Finding a target mean nearest-neighbour distance for K2ReCl2F4 (P4/mmm) by varying the pressure

We want to find the pressure at which K2ReCl2F4 (P4/mmm) has a mean nearest-neighbour distance of 2.423 Å, allowing 0.003 Å either way. Each run is a calculation with PBE in VASP. Runs are available at 0, 1.5, 3, 4.5 and 6 GPa and at no other settings.

Our starting point is 0 GPa, which gives 2.488 Å. Our current value is too high. Because pressure usually brings the atoms closer together, the next run uses 3 GPa, and the result is 2.448 Å. A straight line through the last two runs reaches the target at about 4.9 GPa. The nearest available setting is 4.5 GPa, which gives 2.436 Å. The straight line through our last two points crosses the target near 6.1 GPa. Running at 6 GPa, the closest setting, gives 2.424 Å. At 6 GPa we get 2.424 Å, which meets the target. The search needed four runs.